### Search over strain along [001] under uniaxial stress for a target uniaxial stress in WO3 (ReO3 type)

Calculations with LDA in Quantum ESPRESSO serve to locate the strain along [001] under uniaxial stress at which WO3 (ReO3 type) reaches a uniaxial stress of 5.64 GPa, within 1.00 GPa. Runs are possible at -1.6, -0.8, +0.8 and +1.6 % only, so the answer has to be one of these settings.

The search begins at −1.6 %, with a result of −11.86 GPa. It is known that more stretching needs more tensile stress. With the current value too low, this points to +0.8 %, and the result there is 5.25 GPa. That result lies close enough to 5.64 GPa, so no further run is needed.